We search for the share of Zr replaced by Hf that sets the lattice parameter c of Zr2CN (P4/mmm) to 13.988 Å within 0.002 Å. Each run uses MACE-MPA-0 in MACE. Calculations are available only at 0, 4.17, 8.33 and 16.67 %.

We start at 0 %. This gives 13.997 Å. At the edge of the available range, the first setting gives a value above the target. The search is thus restricted to one side. Setting 8.33 % is tried next and yields 13.977 Å.

The last two runs define a straight line. This line meets the target at about 3.7 %. We use 4.17 %, the nearest available setting, and obtain 13.987 Å. The search is complete after three runs, as this result lies within the tolerance.